## Finding the pressure that gives Hf3GeO8 (Pmm2) a chosen lattice parameter c

Goal: a lattice parameter c of 5.19 Å for Hf3GeO8 (Pmm2), within 0.01 Å, by choosing the pressure. Method: PET-OMAD-S+D3(BJ), run in UPET. Only the settings 0, 3, 6 and 12 GPa are open to us.

The first run, at 0 GPa, gives 5.23 Å. At this point the value is too high. A known fact helps here: pressure usually shortens the lattice parameters. It points the search toward 3 GPa. The value for 3 GPa is 5.19 Å. This meets the target within the tolerance. The search took two runs.